The task is to find the biaxial strain in the (0001) plane at which Ni2CuSn (P3m1) has a density of 9.75 g/cm³, within 0.02 g/cm³, using r2SCAN calculations in the unnamed plane-wave code. Runs are possible at -4.5, -3, -1.5 and 0 %, and at no other settings.

A first calculation is made at 0 %. It returns 9.58 g/cm³.

It is well established that stretching a crystal usually lowers its density. Given that the current value is too low, −1.5 % is the natural next choice, and it yields 9.76 g/cm³.

With that, the target of 9.75 g/cm³ is met within the tolerance after two runs.

For exactly 9.75 g/cm³, interpolation between the runs gives a setting of about −1.42 %.